**Selecting a crystal from crystals that contain cobalt by its net spin moment per atom**

This search looks among 9 crystals that contain cobalt for one whose net spin moment per atom equals 0.453 μB, within 0.050 μB. Candidates are calculated one after the other with PBEsol in GPAW. Previous calculations have determined the density of states near the Fermi level of each candidate. These values are collected in the table below.

```
candidate   structure  DOS within 0.2 eV of the Fermi level (states/eV per atom)
Co4N            P-43m                                                      1.110
Al4CoNiPd2       I4mm                                                      0.519
Mn3Co3Sn2        P4mm                                                      1.134
MnCo3            R-3m                                                      1.268
CoNiCuSn        F-43m                                                      0.877
Co2Ni          I4/mcm                                                      1.146
CoNiRu2         P-6m2                                                      1.077
Al2Co3Ni         Amm2                                                      0.958
CoNi2O3         P-3m1                                                      1.054
```

Previous results for crystals that contain cobalt point to a common trend, in which candidates with a higher density of states near the Fermi level mostly have a larger net spin moment per atom. This trend is used to pick the next candidate.

The search begins with CoNi2O3, which gives 0.893 μB. Since the value is too high, a candidate with a lower density of states near the Fermi level is chosen next. This is CoNiCuSn, whose density of states near the Fermi level is 0.877 states/eV per atom, and its result is 0.108 μB. The last two results, joined by a straight line, meet the target at a density of states near the Fermi level of about 0.955 states/eV per atom. Of the remaining crystals, Al2Co3Ni (0.958 states/eV per atom) is closest. It gives 0.638 μB. The search over three runs did not find the crystal it was looking for. Based on the guiding rule and the values obtained, its density of states near the Fermi level should lie between 0.877 states/eV per atom and 0.958 states/eV per atom. No untried candidate falls in this window. The value closest to the aim was 0.638 μB, for Al2Co3Ni.